**Picking a candidate from crystals of space group Cmmm with a given Fermi velocity**

We have 8 crystals of space group Cmmm and want the one whose Fermi velocity is 3.062 ×10⁵ m/s, give or take 0.200 ×10⁵ m/s. Each candidate is calculated separately with r2SCAN+rVV10 in the unnamed plane-wave code.

The mean nearest-neighbour distance of every candidate is available from previous calculations, listed below.

```
candidate	mean nearest-neighbour distance (Å)
Ba3Co	2.98
TiSi	2.63
TaMo	2.74
TaRe	2.72
TaW	2.77
Ba3Ni	3.05
Ba3Cu	3.19
TaNb	2.85
```

A rule of thumb from earlier work on crystals of space group Cmmm: where the mean nearest-neighbour distance is larger, the Fermi velocity is mostly lower. This guides the choice here.

I started with TiSi, which gives 4.644 ×10⁵ m/s. We are above the target, so I chose TaW, which has a larger mean nearest-neighbour distance (2.77 Å). The calculation gives 6.579 ×10⁵ m/s. That goes against the rule of thumb: TaW is further from the target, so the mean nearest-neighbour distance alone doesn't decide it. We are above the target, so I chose Ba3Cu, which has a larger mean nearest-neighbour distance (3.19 Å). The calculation gives 2.121 ×10⁵ m/s. A linear estimate from the last two results suggests a mean nearest-neighbour distance of about 3.10 Å. Among those left, Ba3Ni is closest with 3.05 Å. Its result is 3.084 ×10⁵ m/s. So this crystal is the one, found after four runs.